We want to find the biaxial strain in the (001) plane at which Al2Ni9Pd (P4/mmm) has a volume per atom of 11.39 Å³, with a tolerance of 0.01 Å³. To do this, we run PET-OMat-S calculations in UPET 0.3.1 at several settings. Only a fixed set of settings is available for the runs, namely -3, -2, -1 and 0 %.

At 0 %, the starting point, the calculation yields 11.48 Å³. The result so far is too high. Since stretching a crystal usually gives it more volume, the next setting should lie on the side that corrects this, so we ran -1 %, which gave 11.39 Å³. The value is within the tolerance, which completes the search after two runs.